# Searching point defects in crystals that contain aluminium for a given substitution energy

Here the question is which of 13 point defects in crystals that contain aluminium has a substitution energy of 5.22 eV, within 0.40 eV. To answer it, I calculate the substitution energy with MACE-MPA-0+D3(BJ) in MACE, one crystal at a time. The following table lists the change in volume per atom for every candidate, as known from earlier calculations.

| candidate | crystal structure | defect | change in volume (%) |
|---|---|---|---|
| AlGaIn2As4 | R3m | Si-doped, cell of 32 atoms | -0.6 |
| AlGa5AsP5 | Pm | Ge-doped, cell of 24 atoms | -0.3 |
| Sr3Al2O6 | I4/mmm | P-doped, cell of 44 atoms | 4.0 |
| AlGaCu2O4 | P-3m1 | Si-doped, cell of 32 atoms | -1.9 |
| InAlN2 | P3m1 | O-doped, cell of 36 atoms | 0.5 |
| Al7As6P | Imm2 | Cd-doped, cell of 28 atoms | 2.3 |
| Al2Ga4InSb7 | Cm | Mg-doped, cell of 28 atoms | 1.0 |
| AlGa5As2N4 | P3m1 | C-doped, cell of 36 atoms | -0.5 |
| Al3SbAs2 | P3m1 | Si-doped, cell of 24 atoms | -1.7 |
| TaAlO4 | I4_1md | Zn-doped, cell of 36 atoms | 2.2 |
| Al2AsP | P3m1 | In-doped, cell of 36 atoms | 1.1 |
| InAlSb2 | P-4m2 | Si-doped, −2.25% biaxial strain in the (001) plane, cell of 32 atoms | -0.2 |
| Al3NO3 | R-3m | Ge-doped, cell of 28 atoms | 9.3 |

Earlier results for point defects in crystals that contain aluminium show that those with a larger change in volume per atom mostly have a higher substitution energy. I use this to guide my choice. I start with Ge-doped Al3NO3, whose substitution energy comes out as 9.74 eV. Since the value is too high, I choose a crystal with a smaller change in volume per atom, namely P-doped Sr3Al2O6 at 4.0 %. Its result is 7.70 eV. Too high, so the next candidate should have a smaller change in volume per atom. I pick Zn-doped TaAlO4, with 2.2 %, which gives 5.21 eV. So this is the crystal the search was after, and I stop here.